### Adjusting the strain along [001] under uniaxial stress to obtain the required minimum optical phonon frequency in Cd2SeS (P4/mmm)

For Cd2SeS (P4/mmm), the strain along [001] under uniaxial stress is sought at which the minimum optical phonon frequency equals 19.9 cm⁻¹ within 0.7 cm⁻¹. The search uses MACE-MPA-0 as implemented in MACE. The available runs are restricted to -1.6, -0.8, 0 and +0.8 %.

A first calculation at 0 % returns 31.3 cm⁻¹. This is above the target, and a single run does not show which way to move, so a second run is made at -0.8 %. It gives 26.8 cm⁻¹. Fitting a straight line to the last two results puts the target at roughly -2.03 %. The closest setting that can be used is -1.6 %, and it gives 20.3 cm⁻¹. The result is within tolerance, which concludes the search.